**Search over share of S replaced by Te for the target Debye temperature of SrS (rock salt)**

At which share of S replaced by Te does the Debye temperature of SrS (rock salt) come to 227.83 K, within 6.00 K? Calculations with PBEsol in VASP 6.6.1 answer this. The accessible settings are limited to 0, 25, 50, 75 and 100 %.

The search starts at 100 %, which gives 209.87 K. The extreme setting used first gave a value below the target, so the search continues on one side only, with 75 %. The result is 230.26 K. 230.26 K at 75 % is within tolerance. The search is complete. By interpolation between the runs, exactly 227.83 K corresponds to about 78.0 %.